Among 12 crystals of four elements, one with an effective electron mass of 0.126 mₑ, within 0.030 mₑ, was sought. Each candidate was calculated in turn with PBEsol in VASP.

Each candidate's minimum direct gap, known from previous calculations, is shown in the table below.

| candidate | structure | minimum direct gap (eV) |
|---|---|---|
| Mg3In2GeO8 | Cm | 1.95 |
| Ba3CaTa2O9 | P6_3/mmc | 3.65 |
| CsScNb2O7 | P4/mmm | 1.42 |
| SiGe2PbO8 | Cmmm | 0.71 |
| K5AuI2O2 | Pbam | 2.06 |
| Ge5Te2Se2S | Cm | 0.29 |
| AlGa2SbP2 | I-4m2 | 0.47 |
| La2AlGaO6 | I4/m | 3.62 |
| YTaGe2O6 | Fm-3m | 1.32 |
| SiGePb2O8 | P-4m2 | 0.55 |
| ScAlSi2O7 | C2 | 4.70 |
| La2ScInO6 | R3 | 4.27 |

Previous results for crystals of four elements indicated that the effective electron mass mostly rose with the minimum direct gap, those with a larger minimum direct gap having a larger effective electron mass. The search followed this.

The search began with Ba3CaTa2O9, which gave 0.886 mₑ. The value was above the target. A smaller minimum direct gap was needed, and SiGe2PbO8, at 0.71 eV, gave 0.190 mₑ. A straight line through the last two results put the target at a minimum direct gap of about 0.44 eV. Of the candidates left, AlGa2SbP2 came nearest, at 0.47 eV, and gave 0.100 mₑ. This was the crystal that was sought, and the search stopped after three runs.